### Finding the pressure at which NaBr (rock salt) reaches a target lattice parameter a

The aim is to find the pressure at which the lattice parameter a of NaBr (rock salt) equals 5.9182 Å to within 0.0200 Å. I use PBE calculations carried out with CP2K. Only the settings 0, 1.5, 3 and 6 GPa could be computed, so the answer has to be chosen from among them.

My first run, at 0 GPa, gives 6.0449 Å. At this point my result was too high. It is known that pressure usually shortens the lattice parameters, so the next setting I chose was 3 GPa, and it yielded 5.8231 Å.

The last two runs, joined by a straight line, put the target at roughly 1.7 GPa. At 1.5 GPa, the nearest available setting, I find 5.9198 Å. This matches the target of 5.9182 Å within the tolerance, so I stopped the search after three runs.